The task is to find which of 11 crystals that contain oxygen has a density of 4.58 g/cm³, to within 0.10 g/cm³. The density is calculated for one candidate at a time with PET-OMAD-S in UPET. For guidance, the mean atomic mass of each candidate, already known, is tabulated below.

| candidate | structure | mean atomic mass (u) |
|---|---|---|
| LuAlGa2O6 | Cm | 43.74 |
| Si3GeO8 | Cmmm | 23.74 |
| La2MoO6 | I-42m | 52.20 |
| KLiBi2O6 | R32 | 56.00 |
| WMoTeO9 | P3m1 | 45.95 |
| LiLaSb2O7 | I-4m2 | 45.58 |
| TiO2 | Pbcn | 26.62 |
| ZrTiPb2O6 | I4mm | 64.95 |
| Cd2SnO4 | Pbam | 58.22 |
| TiPbTeO2 | I4mm | 82.93 |
| Ge2N2O | Cmc2_1 | 37.85 |

Past results for crystals that contain oxygen suggest that a higher mean atomic mass mostly means a higher density, and this is used to guide the search.

1. We began with KLiBi2O6, which gives 6.85 g/cm³.
2. Being too high, this points towards a lower mean atomic mass. The candidate TiO2, with a mean atomic mass of 26.62 u, gives 4.37 g/cm³.
3. Next comes Ge2N2O, chosen for its higher mean atomic mass of 37.85 u because the last result was too low, and it yields 4.55 g/cm³.

This is the crystal sought, and the search ends after three runs.